Among 14 crystals that contain copper, we look for a density of 8.9 g/cm³, within 0.3 g/cm³. The density of each candidate is calculated in turn, with vdW-DF-cx in SIESTA 5.4.2. For every candidate we already know the mean atomic mass, as the following table shows.

```json
[
  {"candidate": "CoCuO2", "structure": "R-3m", "mean atomic mass (u)": 38.6},
  {"candidate": "TiCu2W", "structure": "P4mm", "mean atomic mass (u)": 89.7},
  {"candidate": "Cu2AgAu", "structure": "P3m1", "mean atomic mass (u)": 108.0},
  {"candidate": "AlCuO2", "structure": "P4/mmm", "mean atomic mass (u)": 30.6},
  {"candidate": "GaCuO2", "structure": "R-3m", "mean atomic mass (u)": 41.3},
  {"candidate": "AlCuO2", "structure": "R-3m", "mean atomic mass (u)": 30.6},
  {"candidate": "Al3Cu2", "structure": "P-3m1", "mean atomic mass (u)": 41.6},
  {"candidate": "Ba2CuO2F", "structure": "R-3m", "mean atomic mass (u)": 64.9},
  {"candidate": "Al6CuRu2", "structure": "C2/m", "mean atomic mass (u)": 47.5},
  {"candidate": "InCu2", "structure": "P-3m1", "mean atomic mass (u)": 80.6},
  {"candidate": "Cu3AuSn4", "structure": "Pmma", "mean atomic mass (u)": 107.8},
  {"candidate": "La2AlCu", "structure": "P4/mmm", "mean atomic mass (u)": 92.1},
  {"candidate": "Cu3Au", "structure": "Cu3Au type", "mean atomic mass (u)": 96.9},
  {"candidate": "CuGeAsTe", "structure": "R3m", "mean atomic mass (u)": 84.7}
]
```

Earlier results for crystals that contain copper show that those with a higher mean atomic mass mostly have a higher density. We use this to guide the choice.

1. The first candidate is GaCuO2, and its density comes out as 6.1 g/cm³.
2. The result is below the target, so the next candidate should have a higher mean atomic mass. We take InCu2, whose mean atomic mass is 80.6 u, and get 8.6 g/cm³.

So this crystal fits the target within the tolerance, and we stop here.